# Selecting from films that contain phosphorus by ionisation energy

Among 9 films that contain phosphorus, a crystal with an ionisation energy of 5.7 eV, within 0.1 eV, was sought. Candidates were calculated one after another with PBE in Quantum ESPRESSO. Earlier calculations had provided the band gap for every candidate. These values are given in the following table.

\begin{tabular}{lrrr}
\hline
candidate & crystal structure & film & band gap (eV) \\
\hline
InP(10-10) & wurtzite & 10.9 Å & 0.97 \\
Al3Ga3Sb3As2P(10-10) & P31m & 6.3 Å & 0.41 \\
Ga4SbAs2P(010) & Cm & 4.1 Å & 1.43 \\
GaInSbP(11-20) & P3m1 & 6.4 Å & 0.34 \\
Al2Ga3P5(11-20) & R3m & 7.8 Å & 1.35 \\
Al2Ga3AsP4(100) & Imm2 & 3.9 Å & 2.01 \\
AlGa2B2P5(11-20) & R3m & 7.2 Å & 0.97 \\
Al3GaAs3P(11-20) & R3m & 6.0 Å & 0.38 \\
Al4AsP3(11-20) & R3m & 3.9 Å & 2.19 \\
\hline
\end{tabular}

In selecting candidates, I relied on the trend found earlier for films that contain phosphorus: those with a larger band gap mostly showed a higher ionisation energy.

The calculation for AlGa2B2P5(11-20), the first candidate, gave 5.3 eV.

Since the result was too low, the next candidate was chosen with a larger band gap. This was Al2Ga3AsP4(100) (2.01 eV), which gave 5.7 eV.

After two runs, Al2Ga3AsP4(100) was found to meet the target with 5.7 eV.